**Target maximum zone-centre phonon frequency without LO shift: a search over crystals of three elements**

We searched 10 crystals of three elements for a maximum zone-centre phonon frequency without LO shift of 404.9 cm⁻¹ within 20.0 cm⁻¹, calculating one candidate at a time with HISS+SOC in the unnamed code. The mean nearest-neighbour distance of each candidate is known from earlier calculations and listed below.

| candidate | structure | mean nearest-neighbour distance (Å) |
|---|---|---|
| BaW2O6 | C2/m | 1.972 |
| GaCuS2 | I-42d | 2.286 |
| MgBi2O6 | C2/m | 1.995 |
| SrW2O6 | C2/m | 1.952 |
| CuBSe2 | I-42d | 2.152 |
| MgSb2O6 | C2/m | 1.913 |
| BaW2S6 | C2/m | 2.402 |
| MgGeP2 | I-42d | 2.370 |
| MgP2O6 | C2/m | 1.566 |
| BaW2Se6 | C2/m | 2.530 |

Among crystals of three elements, a larger mean nearest-neighbour distance has mostly gone with a lower maximum zone-centre phonon frequency without LO shift in earlier results. The choice follows this. We start with BaW2O6, which gives 813.6 cm⁻¹. Too high. Next is MgGeP2, with the larger mean nearest-neighbour distance of 2.370 Å, giving 406.8 cm⁻¹. The target, 404.9 cm⁻¹, is met within tolerance, so the search ends with this crystal after two runs.